We calculate the mean nearest-neighbour distance of 11 crystals of space group P-3m1 one after the other with r2SCAN in VASP 6.6.1, until a value lies within 0.0200 Å of 2.6639 Å.

The mean atomic mass of each candidate, known beforehand, is listed here.

| candidate | mean atomic mass (u) |
|---|---|
| Hf2CN4 | 60.72 |
| Al3CoNiRu | 49.94 |
| AlNi2 | 48.12 |
| NbMo2 | 94.94 |
| La2TeS2 | 93.91 |
| Zr4Nb2CN5 | 52.73 |
| Al2GaAs3 | 58.08 |
| Zr2AlRu3 | 85.44 |
| TiTaAlC | 66.95 |
| Ti4W5 | 123.41 |
| Ta4V6SiSn | 98.02 |

Among crystals of space group P-3m1, a higher mean atomic mass has mostly gone with a larger mean nearest-neighbour distance in earlier results, and the search uses this as a guide. We start with Zr4Nb2CN5: 2.2419 Å. The result falls short of the target. Moving to a higher mean atomic mass, we take La2TeS2 (93.91 u), which gives 2.9591 Å. Linear estimate from the last two results: a mean atomic mass of about 76.96 u. Nearest remaining candidate: Zr2AlRu3 (85.44 u). Result: 2.6728 Å. This crystal meets the target of 2.6639 Å, and the search stops here.